Screening crystals of space group I4/mmm for a target Young's modulus

There are 8 crystals of space group I4/mmm. We need one with a Young's modulus of 138.8 GPa within 10.0 GPa. Each candidate is run separately with PET-OMAD-S in UPET.

The candidates and their formation energy, as found in earlier calculations, are as follows.

| candidate | formation energy (eV/atom) |
|---|---|
| Ti2CdSi | -0.32 |
| TiMo2 | -0.17 |
| BaAl4 | -0.22 |
| Nb2W3 | -0.02 |
| Sc4AlN5 | -1.89 |
| ZrTi2CN2 | -1.55 |
| Te5Se3 | 0.03 |
| Ti4Al3Cu | -0.31 |

For crystals of space group I4/mmm, earlier results show a trend: those with a higher formation energy mostly have a lower Young's modulus. The search uses this.

We start with BaAl4. Result: 65.9 GPa. Too low, so we look for a lower formation energy. Ti2CdSi has -0.32 eV/atom. It gives 135.8 GPa. The target was 138.8 GPa. This crystal meets it, so the search stops.